**Tuning the density of NaCl (rock salt) by biaxial strain in the (110) plane**

We searched for the biaxial strain in the (110) plane that brought the density of NaCl (rock salt) to 2.046 g/cm³, to within 0.005 g/cm³, using PBE calculations in VASP. Only a fixed set of settings was available for the simulations: -1.2, 0, +1.2 and +2.4 %.

The initial run was made at 0 % and gave 2.113 g/cm³. With the current value too high, the search drew on a basic fact: stretching a crystal usually lowers its density. Following it, the next run was made at +1.2 % and gave 2.080 g/cm³. Fitting a straight line to the last two runs gave an estimate of about +2.4 %. The closest available setting was +2.4 %, and it yielded 2.047 g/cm³. This result fell within the tolerance, so no further runs were needed. In all, the search took three runs.

All of these runs are collected in the following table, in the order they were carried out.

```
strain (%),density (g/cm³)
0,2.113
1.2,2.080
2.4,2.047
```